We search 9 crystals that contain iron for one whose transverse speed of sound equals 2.871 km/s within 0.050 km/s. Each candidate requires a calculation with PET-OMat-S, carried out in UPET. The following table gives the known mean atomic mass of every candidate.

| candidate | structure | mean atomic mass (u) |
|---|---|---|
| Y3Sc3FeSbP | Pm | 68 |
| NaFeSb2O6 | R3 | 42 |
| Fe3Co3Ni2 | P2/m | 58 |
| CsFeTe2 | C2/c | 111 |
| FeCoP | P-62m | 49 |
| MnFe6Pt | Cmmm | 73 |
| FeCo3Ni3Pd | P4mm | 64 |
| Mn3Fe6Si2Ge | Immm | 52 |
| Fe6Co6NiPt | P4mm | 67 |

For crystals that contain iron, earlier results indicate that a higher mean atomic mass mostly goes with a lower transverse speed of sound, and the choice of candidates is guided by this.

The calculation for Mn3Fe6Si2Ge, the first candidate, yields 3.876 km/s. The result exceeds the target. The next candidate therefore has a higher mean atomic mass: MnFe6Pt (73 u), which gives 2.579 km/s. From the last two results, a linear estimate places the target near a mean atomic mass of 68 u. Y3Sc3FeSbP, with 68 u, is the nearest candidate left and gives 2.707 km/s. The last two results indicate, by a linear estimate, a mean atomic mass of roughly 62 u. Among those left, FeCo3Ni3Pd with 64 u is nearest, and its result is 2.903 km/s. This agrees with the target of 2.871 km/s within the tolerance, which identifies the crystal sought after four runs.